At what biaxial strain in the (001) plane does the band gap of Rb2SnBr6 (Fm-3m) come to 2.30 eV, within 0.01 eV? Calculations with HSE06@PBE in GPAW will settle this. The structures used here were not relaxed with the same method. They had been relaxed earlier with r2SCAN. It is worth stating the constraint explicitly: the only settings available for runs are -2.25, -1.5, -0.75 and 0 %.

Starting at −2.25 %, we find 2.12 eV. The first run used a setting at one end of the available range, and its value came out too low. Only settings on one side remain, so the next run uses −0.75 %. It gives 2.24 eV. The straight line through the two most recent results crosses the target close to 0.00 %. So we run at 0 %, the nearest setting, and get 2.30 eV. That lies within the tolerance of the target, so the search ends here.